**Search over strain along [0001] under uniaxial stress for a target product of resistivity and mean free path of Cd (hcp)**

This search looked for the strain along [0001] under uniaxial stress that brought the product of resistivity and mean free path of Cd (hcp) to 12.188 ×10⁻¹⁶ Ω m², within 0.010 ×10⁻¹⁶ Ω m², using PBEsol calculations in SIESTA 5.4.2. Runs were possible only at -0.8, 0, +0.8 and +1.6 %.

The search began at +1.6 %, which gave 12.051 ×10⁻¹⁶ Ω m².

Because the first run had already used an extreme setting and its value was too low, the search could only move in one direction. The next run used 0 %, which gave 12.194 ×10⁻¹⁶ Ω m².

The result matched the target of 12.188 ×10⁻¹⁶ Ω m² within the tolerance, and no further runs were made.